Target for this series: an effective hole mass of 1.209 mₑ for Ge2SiN4 (P2_1/m), within 0.005 mₑ, by adjusting the biaxial strain in the (001) plane. Calculations are done with LDA in GPAW 26.7.0. Only the settings 0, +1, +2 and +3 % were available for the calculations.

The initial run at 0 % returned 1.407 mₑ. Because the first run was made at the extreme setting and its result was too high, the search can proceed in one direction only. The run at +1 % followed and gave 1.226 mₑ. The result moved towards the target without reaching it. A run further on, at +3 %, gave 1.196 mₑ. A linear estimate from the last two results places the target near +2.1 %. The run at +2 %, the closest setting available, gave 1.208 mₑ. This result falls within the accepted tolerance around the target of 1.209 mₑ. No further setting was tested.